The aim is to find, among 11 crystals that contain iron, one with a net spin moment per atom of 1.16 μB, to within 0.05 μB. Candidates are calculated one after another with vdW-DF-C09, using SIESTA 5.4.2. The density of states near the Fermi level of each candidate is known from earlier calculations:

```
candidate       structure  DOS within 0.2 eV of the Fermi level (states/eV per atom)
FeMoSbP                Pm                                                      0.820
Fe2Ni        antifluorite                                                      1.122
Sr2Fe2S2OF2        I4/mmm                                                      0.550
FeNi2O3             P-3m1                                                      1.033
FeCoNiPt             Pmm2                                                      1.036
Ti3Fe3Sn2           P-6m2                                                      1.120
FePbCO2            P4/mmm                                                      0.412
FeMoPbP                Pm                                                      0.540
FeBr2              rutile                                                      1.238
SrFeCO2            P4/mmm                                                      0.369
KFeF3              I4/mcm                                                      0.810
```

Among crystals that contain iron, a higher density of states near the Fermi level has mostly gone with a larger net spin moment per atom in earlier results. The search uses this to pick candidates. First calculated: FeCoNiPt, giving 1.36 μB. The result is too high. We move to a crystal with a lower density of states near the Fermi level, FeNi2O3 (1.033 states/eV per atom), which gives 1.13 μB. Since this lies within the tolerance, the search ends with this crystal.